This search covers 12 crystals that contain molybdenum. The target product of resistivity and mean free path is 5.52 ×10⁻¹⁶ Ω m², with a tolerance of 0.30 ×10⁻¹⁶ Ω m². One candidate at a time is calculated with PBEsol, using the unnamed code. Earlier calculations give the Fermi velocity of each candidate. The table lists them.

```
candidate  structure  mean Fermi velocity (×10⁵ m/s)
TaMoN           P3m1                             5.6
AgPtMo2         Pmm2                             3.8
TiMo2      CdI2 type                             4.0
AlRu2Mo       P4/mmm                             3.8
CoCuRhMo       I-4m2                             3.0
HfMoCO          P3m1                             2.4
WMoSi            R3m                             3.9
TiMo            Cmmm                             4.6
TaMoN2          Imm2                             5.1
Ta3Mo         P4/mmm                             5.5
Ti2CuMo       P4/mmm                             3.2
WMo2          I4/mmm                             7.3
```

We use a rule from earlier results for crystals that contain molybdenum. In these crystals, the product of resistivity and mean free path mostly falls as the Fermi velocity rises. So a higher Fermi velocity points to a smaller product of resistivity and mean free path.

We start with Ti2CuMo. The calculation gives 8.53 ×10⁻¹⁶ Ω m².

This result is too high. A crystal with a higher Fermi velocity is tried next. That is WMoSi, with a Fermi velocity of 3.9 ×10⁵ m/s. It gives 6.40 ×10⁻¹⁶ Ω m².

Drawing a straight line through the two latest results gives a Fermi velocity of about 4.2 ×10⁵ m/s. The nearest candidate left is TiMo2, with a Fermi velocity of 4.0 ×10⁵ m/s. Its result is 6.65 ×10⁻¹⁶ Ω m².

With TiMo2, the value moved the wrong way. The rule of thumb does not hold here. The Fermi velocity alone does not decide the result. We continue. Since the result is too high, the next candidate has a higher Fermi velocity. It is TiMo, whose Fermi velocity is 4.6 ×10⁵ m/s. The calculation gives 5.32 ×10⁻¹⁶ Ω m².

This value is close enough to 5.52 ×10⁻¹⁶ Ω m². The search is complete after four runs.